**Finding the biaxial strain in the (11-20) plane that gives Al2SbAs (R3m) a set in-plane stress**

We want the biaxial strain in the (11-20) plane at which the in-plane stress of Al2SbAs (R3m) reaches -2.6 GPa, within 0.3 GPa. PBEsol+D3(BJ) calculations in SIESTA answer this. We restrict the search to the settings we can compute, which are -2, -1, +1 and +2 %.

At -1 % the calculation gives -1.3 GPa. Here more stretching needs more tensile stress. Our result is too high, so -2 % is the sensible next step. It yields -2.6 GPa. The result is within the tolerance, so no further run is needed.